We want to find the isotropic strain at which BAs (zinc blende) has a pressure of -6.6 GPa, give or take 0.6 GPa. To find it, we run PBE in the unnamed code. The set of possible runs is limited to -3, -2.5, -1, -0.5, +1, +1.5, +2 and +3 %.

The first run, at -3 %, gives 14.5 GPa. The value so far is too high. We know that compressing the lattice raises the pressure, so the next setting should lie on the side that corrects this. That points to +1 %, which gives -3.7 GPa. A straight line through the last two results hits the target at roughly +1.64 %. The nearest setting to that is +1.5 %, which gives -5.3 GPa. If we draw a straight line through the last two runs, it reaches the target at about +1.91 %. The nearest setting we can use is +2 %, and that gives -6.9 GPa. This is close enough to the target of -6.6 GPa, and we can stop.

Putting it all together, this table shows each run in the sequence we did them.

| strain (%) | pressure (GPa) |
|---|---|
| -3 | 14.5 |
| 1 | -3.7 |
| 1.5 | -5.3 |
| 2 | -6.9 |